**Tuning the band gap of ZrHfSnS6 (P3m1) by biaxial strain in the (0001) plane**

The aim is to find the biaxial strain in the (0001) plane that gives ZrHfSnS6 (P3m1) a band gap of 1.768 eV, to within 0.001 eV. Runs with HSE06@PBE in GPAW settle the question. All calculations start from structures that had already been relaxed with PBE+D3(BJ). Runs are available only at the following settings: -2, -1, 0, +1 and +2 %.

Starting at +2 %, the calculation gives 1.771 eV. A first run at the edge of the range gave too high a value. There is nothing further out to try, so the search moves inward to 0 %, which yields 1.749 eV.

The target lies between the results at 0 % and +2 %, so the next run is at +1 %, between the two. It gives 1.768 eV. That falls within the tolerance, which completes the search in three runs.